**Finding a crystal with a chosen transverse speed of sound among crystals that contain hafnium**

For a set of 13 crystals that contain hafnium, the task is to find one with a transverse speed of sound of 4.029 km/s, within 0.090 km/s. Candidates are calculated one by one with PET-OMat-S in UPET 0.3.1. The mean atomic mass is already known for each candidate and is listed in the table below.

```json
[
  {"candidate": "ZrHf3CN3", "structure": "R3m", "mean atomic mass (u)": 85.1},
  {"candidate": "HfTiVN3", "structure": "Imm2", "mean atomic mass (u)": 53.2},
  {"candidate": "Hf3TiMo8", "structure": "P-4m2", "mean atomic mass (u)": 112.6},
  {"candidate": "ZrHf2V", "structure": "Imm2", "mean atomic mass (u)": 124.8},
  {"candidate": "HfWSiC", "structure": "R3m", "mean atomic mass (u)": 100.6},
  {"candidate": "HfCo4Ge6", "structure": "I-42m", "mean atomic mass (u)": 77.3},
  {"candidate": "HfTi2CN2", "structure": "P3m1", "mean atomic mass (u)": 52.4},
  {"candidate": "HfCrN2", "structure": "P-6m2", "mean atomic mass (u)": 64.6},
  {"candidate": "Zr2HfTiN4", "structure": "P2/m", "mean atomic mass (u)": 58.1},
  {"candidate": "HfW2SnN4O4", "structure": "Cm", "mean atomic mass (u)": 65.4},
  {"candidate": "Hf2WMoN4", "structure": "C2/m", "mean atomic mass (u)": 86.6},
  {"candidate": "Hf2Ta3CN4", "structure": "Cm", "mean atomic mass (u)": 96.8},
  {"candidate": "ZrHfN2", "structure": "R3m", "mean atomic mass (u)": 74.4}
]
```

Among crystals that contain hafnium, a higher mean atomic mass has mostly come with a lower transverse speed of sound in earlier results. The search used this to decide which candidate to try.

The first calculation, for ZrHfN2, gives 3.009 km/s. The result is below the target, so we choose a crystal with a lower mean atomic mass, namely HfTi2CN2 (52.4 u). It gives 4.452 km/s. A straight line through the last two results suggests a mean atomic mass near 58.8 u. Of those remaining, Zr2HfTiN4 (58.1 u) is closest, and it gives 4.010 km/s. The search stopped here, since this crystal gives the required value within the tolerance.